PET-MAD-S 1.6 calculations in UPET 0.3.1 are run on 13 crystals that contain lead, one at a time, until one shows an elastic constant C33 of 129 GPa within 6 GPa. From earlier calculations, the candidates have the following mean nearest-neighbour distances:

| candidate | mean nearest-neighbour distance (Å) |
|---|---|
| Si4GePbN8 (R3m) | 1.881 |
| KLiPbN2 (P-4m2) | 2.333 |
| K2PbBr6 (P4/mnc) | 2.884 |
| Ge3SnPb4 (R3m) | 2.748 |
| Si3Ge4Pb (P3m1) | 2.450 |
| Pb2SbI (P3m1) | 3.182 |
| YGe2Pb2 (P-3m1) | 2.851 |
| SrPbCl4 (R-3m) | 3.029 |
| Cd2SnPb2Te5 (R3m) | 3.126 |
| Sn2Pb3SeS4 (R3m) | 2.961 |
| PdPtPbSb (P3m1) | 2.759 |
| CdSiPb (P6_3/mmc) | 3.003 |
| Li4PbSe2I2 (P4/mmm) | 2.685 |

Among crystals that contain lead, a larger mean nearest-neighbour distance has mostly gone with a lower elastic constant C33 in earlier results, and the search uses this. The first candidate is Ge3SnPb4, with an elastic constant C33 of 71 GPa. The value is too low. Moving to a smaller mean nearest-neighbour distance, we take Li4PbSe2I2, whose mean nearest-neighbour distance is 2.685 Å, and obtain 33 GPa. Contrary to what its mean nearest-neighbour distance suggests, the value for Li4PbSe2I2 moved away from the target. Factors other than the mean nearest-neighbour distance matter, and the search goes on. Since the value falls short of the target, we pick Si3Ge4Pb, with a smaller mean nearest-neighbour distance of 2.450 Å. Its result is 129 GPa. The result meets the target, so this crystal ends the search.